Aim of this experiment: find the share of Ge replaced by Si that brings the volume per atom of Ge (diamond) to 21.34 Å³ (tolerance 0.10 Å³). Method: Tersoff, as implemented in LAMMPS 22 Jul 2025. Each run must use one of the settings 0, 37.5, 62.5, 75 and 100 %. Other settings are not available.

At 62.5 %, the first calculation gives 20.95 Å³. That is too low. With one run we cannot tell which way to go, so a second run is made at 37.5 %. It gives 21.60 Å³. The search ends without a match. The settings 37.5 % and 62.5 % are neighbours, and the target of 21.34 Å³ lies between their results, but neither result is within the tolerance. The closer of the two is 37.5 %, with 21.60 Å³. A straight line between the two results reaches the target at about 48 %.